Pressure needed for a chosen mean nearest-neighbour distance in TiTaRu2 (Heusler)

This entry tracks a search for the pressure that brings the mean nearest-neighbour distance of TiTaRu2 (Heusler) to 2.6766 Å, within 0.0040 Å, using PBE calculations in Quantum ESPRESSO 7.5. Bear in mind that we can only look at 0, 3, 6 and 12 GPa, since those are the settings for which runs can be done here.

The search begins at 0 GPa, which gives 2.7090 Å. The value so far is too high. Since pressure usually brings the atoms closer together, the next setting to try is 6 GPa, which gives 2.6871 Å.

The change went the right way but too little. Pushing on to 12 GPa gives 2.6673 Å. Here the available settings are simply too coarse. The target of 2.6766 Å falls between neighbouring settings 6 GPa and 12 GPa, and neither result is within the tolerance. Interpolating in a straight line gives about 9.2 GPa. The closest actual result is 2.6673 Å, for 12 GPa.